At what biaxial strain in the (010) plane does the in-plane stress of Ir3Te5Se (Cm) come to −3.2 GPa? A result within 0.3 GPa is accepted, and each run is made with LAK in VASP 6.6.1. Calculations can be carried out at the following settings only: -1.6, -0.8, +0.8 and +1.6 %.

At +1.6 %, the calculation yields 2.6 GPa. The next setting is fixed by the observation that more stretching needs more tensile stress. As the present value is too high, the run is made at +0.8 %. It gives 1.4 GPa. A straight-line estimate from the last two runs gives approximately −2.27 %. The nearest possible setting, −1.6 %, is taken, and a value of −3.1 GPa results. Since this lies within the tolerance, no further run is needed.

For reference, every run is summarized below in the order of execution.

```
strain (%)  in-plane stress (GPa)
1.6                           2.6
0.8                           1.4
−1.6                         −3.1
```